The target was a mean nearest-neighbour distance of 1.7811 Å, within 0.0010 Å, for SiGe5N8 (Pm), to be reached by choosing the biaxial strain in the (010) plane. The calculations were done with PBEsol in VASP 6.6.1. Runs were possible only at -3, -2, -1 and 0 %.

The first run, at 0 %, gave 1.8061 Å. The last value was too high. The next setting, -2 %, was taken from the side indicated by the fact that stretching a crystal usually moves its atoms apart, and the run gave 1.7895 Å. The straight line through the two latest points met the target at about -3.0 %. At -3 %, the nearest available setting, the result was 1.7809 Å. This met the target within the tolerance. In all, three runs were made.

The following table records every run described above, in order of execution.

| strain (%) | mean nearest-neighbour distance (Å) |
|---|---|
| 0 | 1.8061 |
| -2 | 1.7895 |
| -3 | 1.7809 |